For 9 germanium-doped crystals, the task is to find one whose maximum gap near the Fermi level equals 1.6 eV within 0.1 eV, by calculating the maximum gap near the Fermi level of single candidates in VASP with PBE.

For each candidate, the distance to the site's neighbours has been obtained in earlier calculations. These values are listed here.

```
candidate,crystal structure,defect,mean distance to neighbours (Å)
AlN,wurtzite,"Ge-doped, −1.5% biaxial strain in the (0001) plane, cell of 36 atoms",2.0268
SnF2,P4_12_12,"Ge-doped, cell of 24 atoms",2.0838
Al6Sb4AsP,C222,"Ge-doped, cell of 24 atoms",2.4905
AlIn2AsP2,P3m1,"Ge-doped, cell of 24 atoms",2.5355
Mg4Si3SnN8,C2,"Ge-doped, cell of 32 atoms",1.9032
Al2Ga2SiO8,C2/m,"Ge-doped, cell of 26 atoms",1.9049
Ba2SnO4,I4/mmm,"Ge-doped, cell of 35 atoms",1.9837
ScAl2InO6,R3,"Ge-doped, cell of 40 atoms",1.9497
TaInO4,Cmmm,"Ge-doped, +2% biaxial strain in the (100) plane, cell of 24 atoms",2.1269
```

For germanium-doped crystals, earlier results indicate that the maximum gap near the Fermi level is mostly smaller where the distance to the site's neighbours is larger. The candidates are chosen on this basis. A first calculation for Ge-doped Mg4Si3SnN8 gave a maximum gap near the Fermi level of 2.7 eV. To bring the value down, the search moved to a larger distance to the site's neighbours: Ge-doped TaInO4, with 2.1269 Å, gave 1.6 eV. With this result inside the tolerance, the search among the crystals was concluded after two runs.